Finding the biaxial strain in the (001) plane that gives ZnCdSe2 (P-4m2) a chosen mean nearest-neighbour distance

The aim is to find the biaxial strain in the (001) plane at which ZnCdSe2 (P-4m2) has a mean nearest-neighbour distance of 2.535 Å, within 0.001 Å. The runs were made with r2SCAN in VASP. Only the settings 0, +1, +2 and +3 % are available for runs.

The result of the first run, at 0 %, is 2.515 Å. It is known that stretching a crystal usually moves its atoms apart. As the value obtained so far is too low, the search moves to +1 %, and the result there is 2.522 Å. A linear estimate from the last two results places the target near +2.9 %, so the next run is at +3 %, the closest setting. It gives 2.535 Å. The target, 2.535 Å, is reached within the tolerance, so the search ends.